# Finding the biaxial strain in the (001) plane that gives BaO (rock salt) a chosen volume per atom

Using r2SCAN+D4 in VASP, we look for the biaxial strain in the (001) plane that gives BaO (rock salt) a volume per atom of 21.44 Å³, within 0.07 Å³. Calculations are available only at the following settings: -2.4, -1.2, 0, +1.2 and +2.4 %.

The search starts at 0 %, where the calculation gives 21.13 Å³.

It helps here to recall that stretching a crystal usually gives it more volume. The value obtained so far is too low, so the next run uses +1.2 %, on the side this indicates, and yields 21.47 Å³.

The result meets the target of 21.44 Å³ within the tolerance, which ends the search after two runs.

An interpolation between the runs places the exact value of 21.44 Å³ at about +1.09 %.